# Looking through crystals that contain gallium for a given mean nearest-neighbour distance

Among 9 crystals that contain gallium, I searched for one with a mean nearest-neighbour distance of 2.5765 Å, within 0.0040 Å. The calculations used PBE+D3(BJ) in SIESTA 5.4.2, one candidate per run. For all candidates, the mean atomic mass is known beforehand:

| candidate | structure | mean atomic mass (u) |
|---|---|---|
| GaInS2 | R3m | 62 |
| Ga4In4As3P5 | Cm | 70 |
| Al2Ga2As3N | Cm | 54 |
| GaInP2 | R3m | 62 |
| GaAlP2 | P3m1 | 40 |
| Ga7SbAs2P4 | Cm | 63 |
| Al2Ga2In4Sb3As5 | Amm2 | 87 |
| ZnGa2Se4 | I-42m | 74 |
| Al5Ga3SbP7 | Cm | 43 |

Earlier results tell us something about crystals that contain gallium. When the mean atomic mass is higher, the mean nearest-neighbour distance is mostly larger too. I relied on that. I started with GaInS2, which gives 2.4628 Å. That is too low. So the next candidate has a higher mean atomic mass: ZnGa2Se4, at 74 u. It gives 2.4663 Å. The value is too low. Next came Al2Ga2In4Sb3As5, with a higher mean atomic mass of 87 u. That gives 2.5774 Å. So this is the crystal that meets 2.5765 Å.